Let's find the pressure at which the volume per atom of ZrO (P-62m) hits 12.068 Å³, within 0.050 Å³. We use VASP 6.6.1 with TPSS for each run. The list of possible settings is short: 0, 5, 10, 15 and 20 GPa. Nothing outside that list can be run.

The first run is at 0 GPa, and it gives 12.890 Å³.

Here the physics tells us where to go: pressure lowers the volume per atom. Our value is too high, so we step to 10 GPa and get 12.336 Å³.

If we draw a straight line through the last two points, it hits the target near 14.8 GPa. So we run at 15 GPa, the closest available setting, and get 12.099 Å³.

Close enough, so no further runs are needed.